Target effective hole mass: a search through crystals that contain phosphorus

The question was which of 10 crystals that contain phosphorus came to an effective hole mass of 0.28 mₑ, within 0.01 mₑ. Candidates were calculated one after the other with mTASK in VASP 6.6.1. Geometry: relaxed with r2SCAN prior to the calculations recorded here.

Known from previous calculations, the band gap of the candidates was as follows.

```json
[
  {"candidate": "Al3SbAsP", "structure": "P3m1", "band gap (eV)": 1.54},
  {"candidate": "B3SbAsP", "structure": "P3m1", "band gap (eV)": 0.75},
  {"candidate": "Al2GaAsP2", "structure": "I-4m2", "band gap (eV)": 2.74},
  {"candidate": "Al2InAsP2", "structure": "I-4m2", "band gap (eV)": 2.76},
  {"candidate": "AlGa2As2P", "structure": "P3m1", "band gap (eV)": 2.17},
  {"candidate": "CdSnP2", "structure": "P-4m2", "band gap (eV)": 0.97},
  {"candidate": "Al6SbAs4P", "structure": "P3m1", "band gap (eV)": 1.76},
  {"candidate": "Al3B2As2P3", "structure": "R3m", "band gap (eV)": 1.37},
  {"candidate": "In3Sb2P", "structure": "Imm2", "band gap (eV)": 0.48},
  {"candidate": "Al2BAsP2", "structure": "I-4m2", "band gap (eV)": 1.66}
]
```

Previous results for crystals that contain phosphorus had shown that the effective hole mass was mostly larger where the band gap was larger. This was used to pick candidates.

The search began with B3SbAsP. Result: 0.20 mₑ.

The last result was below the target. Next was Al3SbAsP, chosen for its larger band gap of 1.54 eV, and it gave 0.28 mₑ.

The value fell within the tolerance, so the search ended with this crystal.